Among 10 crystals that contain gallium, we look for one whose effective hole mass equals 3.5 mₑ within 0.1 mₑ. VASP 6.6.1 calculates the effective hole mass at the mBJ level for one candidate at a time. The structures are relaxed with r2SCAN first and then used as they are.

The table below lists the minimum direct gap of each candidate from earlier calculations.

| candidate | structure | minimum direct gap (eV) |
|---|---|---|
| Al3GaO6 | Cm | 5.9 |
| Ga3AlAs4 | P-43m | 1.8 |
| Y2ScGaN4 | R-3m | 2.3 |
| GaIn5As6 | P31m | 0.7 |
| MgZn2GaInO6 | Pm | 2.4 |
| Al3Ga3In2N8 | Pm | 2.0 |
| Al2GaSb2As | Imm2 | 1.3 |
| Ga4Cl7 | R-3m | 3.7 |
| Sc2AlGaS6 | Cm | 1.6 |
| Ga2CdS4 | spinel | 2.9 |

Among crystals that contain gallium, those with a larger minimum direct gap mostly have a larger effective hole mass, according to earlier results. We use this to choose the next candidate.

The search begins with Sc2AlGaS6. Its effective hole mass comes out at 1.3 mₑ.

The result falls short of the target. We move to a larger minimum direct gap and take Ga4Cl7 (3.7 eV), which yields 3.5 mₑ.

This crystal meets the target of 3.5 mₑ, so the search ends after two runs.